The question addressed was which of 13 tellurium vacancies attains a defect formation energy of 2.592 eV, within 0.050 eV. The defect formation energy was calculated successively for single candidates, using rVV10 with the unnamed plane-wave code. The candidates are listed below together with their maximum shift of a host atom, taken from earlier calculations.

\begin{tabular}{lrrr}
\hline
candidate & crystal structure & defect & max. shift of a host atom (Å) \\
\hline
GeSb2Te3Se & R3m & Te vacancy (next to 6 Sb), −1.5\% biaxial strain in the (0001) plane, cell of 27 atoms & 0.672 \\
W3MoTe4Se4 & Pm & Te vacancy (site 2 of 4), cell of 23 atoms & 0.112 \\
WMo3Te7Se & P3m1 & Te vacancy (site 1 of 7), cell of 35 atoms & 1.799 \\
W2Mo2Te7Se & Pm & Te vacancy (site 5 of 7), cell of 23 atoms & 0.120 \\
W2TeSe3 & P-3m1 & Te vacancy, cell of 35 atoms & 0.183 \\
ScGeSbTe4 & R3m & Te vacancy (next to 3 Sb and 3 Sc), cell of 27 atoms & 0.223 \\
ZrTe2 & CdI2 type & Te vacancy, cell of 26 atoms & 0.328 \\
Mo2Te3Se & P3m1 & Te vacancy (site 3 of 3), cell of 23 atoms & 0.065 \\
Ge2SnSb6Te9S3 & Cm & Te vacancy (site 6 of 6), cell of 41 atoms & 0.408 \\
MoTe2 & R3m & Te vacancy (site 1 of 2), cell of 35 atoms & 0.168 \\
TiWMo2Te8 & Imm2 & Te vacancy (site 3 of 4), cell of 23 atoms & 0.077 \\
GeSb2Te2Se2 & R3m & Te vacancy (3-fold site), cell of 27 atoms & 0.230 \\
GeBi2Sb2Te7 & P3m1 & Te vacancy (site 7 of 7), cell of 47 atoms & 0.732 \\
\hline
\end{tabular}

For tellurium vacancies, it was found earlier that the defect formation energy is mostly lower where the maximum shift of a host atom is larger. This trend is used in selecting candidates.

The first candidate was the Te vacancy in WMo3Te7Se, for which a defect formation energy of 1.890 eV was obtained. Since the last result was too low, a candidate with a smaller maximum shift of a host atom was taken. For the Te vacancy in GeBi2Sb2Te7 (0.732 Å), 1.460 eV was obtained. For the Te vacancy in GeBi2Sb2Te7, the deviation from the target increased, in contradiction to the rule of thumb. Factors other than the maximum shift of a host atom must contribute, and further candidates were considered. A result below the target was obtained, so the Te vacancy in Mo2Te3Se was selected, having a smaller maximum shift of a host atom of 0.065 Å. The calculation gave 2.598 eV. The target of 2.592 eV is thus met within the tolerance, and the search is concluded after three runs.